Selecting, from films that contain sulfur, a crystal of given ionisation energy

This section searches 11 films that contain sulfur for one whose ionisation energy equals 5.7 eV, allowing a deviation of 0.1 eV. Each candidate is calculated separately in VASP with r2SCAN+D3(BJ). Prior to these calculations, the crystal structures were relaxed with PBEsol. The band gap of each candidate is known from earlier calculations and is listed in the following table.

```
candidate	crystal structure	film	band gap (eV)
Bi2SO2(101)	I4/mmm	10.9 Å	2.05
ZnS(110)	zinc blende	15.2 Å	2.93
Cd2HgSeS2(11-20)	P3m1	8.4 Å	1.58
Zn2TeS(11-20)	P3m1	8.1 Å	2.48
Al2CS(11-20)	P3m1	8.6 Å	1.66
Be2Cd3TeS4(100)	I-4m2	5.8 Å	0.18
SnS2(110)	I-42d	12.2 Å	1.89
BaSeS3(001)	P2_1/m	6.8 Å	1.61
Mg2Si2SO5(100)	–	12 Å, S at the surface	3.08
MgS(110)	rock salt	5.5 Å	1.31
NaBiS2(11-20)	R-3m	8.0 Å	2.11
```

In selecting candidates, use is made of the observation, based on earlier results for films that contain sulfur, that a larger band gap is mostly associated with a higher ionisation energy.

The search begins with NaBiS2(11-20), for which the calculation gives 4.9 eV. The result is below the target, which points to a crystal with a larger band gap. For ZnS(110), with a band gap of 2.93 eV, the value obtained is 6.3 eV. A linear estimate from the last two results puts the target near a band gap of 2.58 eV. The closest remaining candidate is Zn2TeS(11-20) (2.48 eV), which yields 5.7 eV. This crystal is therefore the one that was sought, and the search ends after three runs.